The question addressed here is which of 8 crystals that contain nickel has a mean nearest-neighbour distance of 2.57 Å, within 0.01 Å. The mean nearest-neighbour distance is calculated with MACE-MPA-0 in MACE 0.3.16, one candidate at a time. Prior to the search, the mean atomic mass of each candidate is known. These values are given below.

| candidate | mean atomic mass (u) |
|---|---|
| VCoNiSi3 (R3m) | 42 |
| NaLiNi4O6 (P-3m1) | 30 |
| ZnNi3Ru2 (P4/mmm) | 74 |
| NiTc (P4/mmm) | 78 |
| Co7Ni2 (P-31m) | 59 |
| Fe2CoNi3Pt2 (Pmmm) | 92 |
| ZnBe2Al2Ni (Pm) | 33 |
| GaCd2Ni3 (P4/mmm) | 78 |

Among crystals that contain nickel, a higher mean atomic mass has mostly gone with a larger mean nearest-neighbour distance in earlier results, and the search makes use of this. Starting with ZnBe2Al2Ni, the calculation gives a mean nearest-neighbour distance of 2.27 Å. As the value falls short of the target, the next candidate is chosen with a higher mean atomic mass. This is ZnNi3Ru2 (74 u), which yields 2.57 Å. Having reached the target after two runs, the search ends with this crystal.